**Locating a target value of effective hole mass among crystals that contain niobium**

This section describes a search among 11 crystals that contain niobium for an effective hole mass of 1.90 mₑ (tolerance 0.06 mₑ). Candidates were calculated sequentially with HSE06 in VASP 6.6.1.

The band gap of each candidate, as known from earlier calculations, is listed in the table below.

| candidate | structure | band gap (eV) |
|---|---|---|
| La2TaNbS8 | C2 | 1.303 |
| NbRuBi | half-Heusler | 1.116 |
| Li3NbO4 | I-42m | 7.103 |
| NbRuP | half-Heusler | 0.947 |
| NbAlPb2O6 | Fm-3m | 3.672 |
| NbRuAs | half-Heusler | 1.046 |
| TaNbIn2O8 | P2 | 5.024 |
| BaCaScNbO6 | R3 | 4.807 |
| MgNbVO6 | Cm | 4.143 |
| Nb2O5 | C2/m | 3.804 |
| Li3NbTe3Se | R3m | 2.316 |

Among crystals that contain niobium, a larger band gap has in earlier results mostly gone with a larger effective hole mass. The selection of candidates was guided accordingly.

For NbAlPb2O6, taken first, the result is 0.42 mₑ. The value lies below the target. The next candidate, Li3NbO4, has a larger band gap of 7.103 eV and yields 1.99 mₑ. As the result exceeds the target, we turned to TaNbIn2O8, whose band gap is smaller (5.024 eV). The calculated value is 1.87 mₑ. The search thus ends with this crystal, whose value agrees with the target of 1.90 mₑ within the tolerance.